**Screening crystals that contain bromine by volume per atom**

One candidate at a time, calculations with r2SCAN in VASP determine the volume per atom until one of 12 crystals that contain bromine gives 34.1 Å³ within 0.6 Å³.

The following table lists the mean atomic mass of each candidate, which is already known.

| candidate | mean atomic mass (u) |
|---|---|
| K2HBrO (P2_1/m) | 35 |
| K2WBr3Cl3 (Fmm2) | 68 |
| CsGeBrCl2 (Cm) | 71 |
| Cu5Br4F (I4/mmm) | 66 |
| Cs2SnBr3Cl3 (R-3m) | 81 |
| MgBrF (P6_3/mmc) | 41 |
| Ag2SnBr6 (Fm-3m) | 90 |
| Cs2Pb2BrCl5 (I4/mmm) | 94 |
| LaCBrN2 (P2_1/m) | 52 |
| Tl2SnBr6 (Fm-3m) | 112 |
| NaBr (Cmcm) | 51 |
| GaBi3Br3 (Pm-3m) | 134 |

Earlier results for crystals that contain bromine show that those with a higher mean atomic mass mostly have a larger volume per atom. This guides the choice of candidates.

1. Starting with MgBrF, the search obtains 22.9 Å³.
2. The result falls short of the target. The search moves to a higher mean atomic mass and takes Cs2Pb2BrCl5 (94 u), which gives 37.3 Å³.
3. By a linear estimate, the target corresponds to a mean atomic mass of about 82 u. Of the candidates left, Cs2SnBr3Cl3 with 81 u comes closest and returns 34.5 Å³.

This crystal meets the target of 34.1 Å³, so no further candidate follows.